The aim is to find, among 10 crystals of three elements, one with a Young's modulus of 348.51 GPa, within a tolerance of 10.00 GPa. The calculations use PBEsol in the unnamed code and are done one candidate at a time.

Earlier calculations give the volume per atom for every candidate, as shown in the following table.

```
candidate,volume per atom (Å³)
Mo2SbAs (P-6m2),17.427
MnPtSb (half-Heusler),19.313
BeGeN2 (I-42d),9.185
AlNiAg (I4mm),13.557
In3AsP2 (P-4m2),26.282
VWB4 (Pmmm),8.202
CdAsP (I2_12_12_1),23.044
AlRu3Mo2 (P4/mmm),13.980
Ge2N2O (Cmc2_1),13.860
AlCuPt2 (I-4m2),13.857
```

Earlier results for crystals of three elements show that those with a larger volume per atom mostly have a lower Young's modulus. This guides the choice of the next candidate. We start with MnPtSb. Its Young's modulus is 87.77 GPa. Too low. Moving to a smaller volume per atom, the search takes VWB4, at 8.202 Å³, which returns 500.30 GPa. A straight line through the last two results puts the target at a volume per atom of about 12.290 Å³. Of the remaining candidates, AlNiAg comes nearest (13.557 Å³), and it gives 128.74 GPa. A straight line through the two latest results meets the target at a volume per atom of about 10.390 Å³, so the next candidate is BeGeN2, at 9.185 Å³. It yields 351.77 GPa. The result for BeGeN2 is 351.77 GPa, which meets the target of 348.51 GPa after four runs.